# Which of the crystals of four elements has the wanted effective electron mass

The question is which of 15 crystals of four elements has an effective electron mass of 0.32 mₑ, within 0.06 mₑ. We calculate the effective electron mass one candidate at a time, with PBE in Quantum ESPRESSO.

Earlier calculations give the band gap of each candidate, as listed below.

| candidate | structure | band gap (eV) |
|---|---|---|
| ScGaIn2O6 | P-6m2 | 1.7 |
| K2Si2Pb2O7 | P-3 | 3.1 |
| CsRb2Sn3I9 | P-3m1 | 0.4 |
| Na4SiCO6 | C2 | 2.8 |
| Zr2HfSiO8 | P-4m2 | 1.7 |
| BaGaCuF6 | P312 | 0.6 |
| Y2ScAlO6 | Cm | 3.8 |
| Zn2Cd2SeS3 | P3m1 | 1.1 |
| Cd2SiGeO6 | R3 | 1.8 |
| ZrHf2GeO8 | P-4m2 | 1.1 |
| LiSiBO4 | I-4 | 6.5 |
| VBi2AsO8 | I-4 | 2.4 |
| Sr2ZrPbO6 | P4/mbm | 1.2 |
| CsRbHfF6 | P3m1 | 7.1 |
| Nb2AsPO10 | P-4m2 | 3.3 |

Among crystals of four elements, a larger band gap has mostly gone with a larger effective electron mass in earlier results. We use this to decide which candidate to try. Our first choice is Nb2AsPO10. The result is 1.54 mₑ. That is too high, so we turn to a crystal with a smaller band gap: CsRb2Sn3I9, whose band gap is 0.4 eV. It gives 0.09 mₑ. The value falls short, so we go to Sr2ZrPbO6, whose band gap of 1.2 eV is larger. We obtain 0.33 mₑ. With this crystal the target of 0.32 mₑ is met, and the search ends after three runs.